# Search among crystals of four elements for a target formation energy

The aim was to find, among 9 crystals of four elements, one whose formation energy is -0.650 eV/atom to within 0.080 eV/atom. I used r2SCAN in VASP 6.6.1 and calculated one candidate at a time.

Values of the mean nearest-neighbour distance from earlier calculations are available for all candidates. They are listed here.

```
candidate,structure,mean nearest-neighbour distance (Å)
Cr4CdCoO8,F-43m,2.0003
CoPdSbAs,Pmm2,2.4939
LaLuAl2O6,P4/mmm,2.0006
YAl2Cu3O6,C2/m,1.8945
Sr2AuPd3Ge4,C222,2.6974
ZrTi3Nb2N6,P4/mmm,2.1204
Mg3ZnSeS3,Pm,2.4080
GaIn5SbAs5,P3m1,2.6143
LaZnPO,R-3m,2.4176
```

Among crystals of four elements, earlier results show that those with a larger mean nearest-neighbour distance mostly have a higher formation energy. I used this to guide the choice. I started with YAl2Cu3O6, which gives -2.351 eV/atom. That is too low, so I turned next to a crystal with a larger mean nearest-neighbour distance: LaZnPO, whose mean nearest-neighbour distance is 2.4176 Å. It gives -2.119 eV/atom. Since the result is too low, the next candidate has a larger mean nearest-neighbour distance. I chose Sr2AuPd3Ge4 (2.6974 Å), which gives -0.685 eV/atom. So this is the crystal that the search was meant to find, reached after three runs.